Using UPET with PET-MAD-S 1.6, we search for the strain along [001] under uniaxial stress at which the volume per atom of RuOsAs4 (P2/m) comes to 17.096 Å³ within 0.020 Å³. The calculations are limited to a fixed set of settings, namely -1.5, -0.75, 0, +0.75 and +1.5 %.

Our first run is at -1.5 % and gives 16.946 Å³. So far the value is too low. Since stretching a crystal usually gives it more volume, the next run moves to the side that this points to, with -0.75 %, and gives 17.028 Å³. A straight line through the last two runs reaches the target at about -0.13 %. The nearest available setting is 0 %, which gives 17.109 Å³. With the result inside the tolerance around the target of 17.096 Å³, the search is complete.